The target is a lattice parameter c of 4.27 Å, within 0.10 Å, and the candidates are 8 crystals of the WC type. Calculations with MACE-MPA-0 in MACE are run for one candidate after another.

For all candidates, the mean atomic mass is available before the search begins. The values are as follows.

```
candidate  mean atomic mass (u)
AlNi                       42.8
TmSc                      106.9
CrC                        32.0
VAl                        39.0
WC                         97.9
MoC                        54.0
TiP                        39.4
LuZr                      133.1
```

Among crystals of the WC type, a higher mean atomic mass has mostly gone with a larger lattice parameter c in earlier results. This trend guides the choice of candidates.

For the first candidate, WC, the calculation gives 2.87 Å.

The result is below the target. The search therefore moves to a crystal with a higher mean atomic mass, LuZr (133.1 u), which gives 5.38 Å.

By a straight line through the two latest results, the target lies near a mean atomic mass of 117.5 u. So next is TmSc, at 106.9 u: 5.34 Å.

The search over three runs did not find the crystal it was looking for. Based on the guiding rule and the values obtained, its mean atomic mass should lie between 97.9 u and 106.9 u. No untried candidate falls in this window. The value closest to the aim was 5.34 Å, for TmSc.